**Finding the pressure that gives CaF2 (fluorite) the band gap we want**

So, for CaF2 (fluorite): which pressure brings its band gap to 7.5 eV, to within 0.1 eV? We'll work it out with PBEsol, using Quantum ESPRESSO 7.5. Keep in mind that the choices are 0, 4, 8 and 16 GPa. We can't do a run at any other setting.

The first run, at 0 GPa, gives 7.2 eV. Here the first run already used the outermost setting and landed too low. With only one side left to try, we take 8 GPa, and the result is 7.7 eV. If you draw a straight line through the last two points, it reaches the target near 4.8 GPa. So we go to 4 GPa, the closest available, and get 7.5 eV. This result meets the target within the tolerance, and with three runs made, we're finished.